Using r2SCAN in VASP, we calculate the transverse speed of sound of 14 crystals with the half-Heusler structure one after the other until one reaches 2.721 km/s within 0.050 km/s.

Previous calculations provide the mean nearest-neighbour distance of all candidates, and the following table summarizes them.

```
candidate  mean nearest-neighbour distance (Å)
HfPtGe                                  2.6537
LuNiBi                                  2.7545
LuNiSb                                  2.6990
ScPtSb                                  2.7524
MnPtSb                                  2.6892
LaPtSb                                  2.9600
VFeSb                                   2.4918
HfNiSi                                  2.4866
HfNiSn                                  2.6280
NbFeP                                   2.3933
TaFeSb                                  2.5619
CoPtSi                                  2.3673
YPtSb                                   2.8514
ScPdSb                                  2.7489
```

The choice of the next candidate follows a trend seen in earlier results for crystals with the half-Heusler structure: a larger mean nearest-neighbour distance mostly comes with a lower transverse speed of sound. For YPtSb, our first candidate, the calculation yields 2.365 km/s. The value lies below the target. We therefore choose ScPdSb, with a smaller mean nearest-neighbour distance of 2.7489 Å, and obtain 2.680 km/s. This crystal matches the target 2.721 km/s and ends the search after two runs.